## Biaxial strain in the (10-10) plane as a control on the volume per atom of Al3Cu2 (P-3m1)

The question here concerns Al3Cu2 (P-3m1): for what biaxial strain in the (10-10) plane is its volume per atom equal to 14.366 Å³, within 0.030 Å³? I address it with r2SCAN, as implemented in VASP. The available data are limited to the settings -1.6, -0.8, 0, +0.8 and +1.6 %.

A first calculation at +1.6 % yields 14.830 Å³. The value so far is too high. Since stretching a crystal usually gives it more volume, I move to 0 %, which gives 14.517 Å³. From the last two runs, a linear estimate puts the target at roughly -0.77 %. At -0.8 %, the nearest available setting, the result is 14.369 Å³. That is close enough to 14.366 Å³, and the search is complete.